Searching over the biaxial strain in the (001) plane for a target volume per atom in Na2CoSnO4 (C2/m)

At what biaxial strain in the (001) plane does the volume per atom of Na2CoSnO4 (C2/m) reach 11.70 Å³, to within 0.03 Å³? We answer this with calculations using PBE in the unnamed code. The runs are restricted to -2, -1, 0, +1 and +2 %, and no other settings can be used.

The first calculation is made at -2 % and gives 11.47 Å³. Our value is too low. It is known that stretching a crystal usually gives it more volume, so the search continues with 0 %. This gives 11.79 Å³. A linear estimate from the last two runs puts the target at about -0.6 %. The nearest setting we can use is -1 %, giving 11.63 Å³. Although 11.70 Å³ falls between the results for -1 % and 0 %, neither is close enough, and there is no setting between them to try. We therefore report -1 %, at 11.63 Å³, as the closest. Interpolating linearly between the two suggests the target would be reached at about -0.6 %.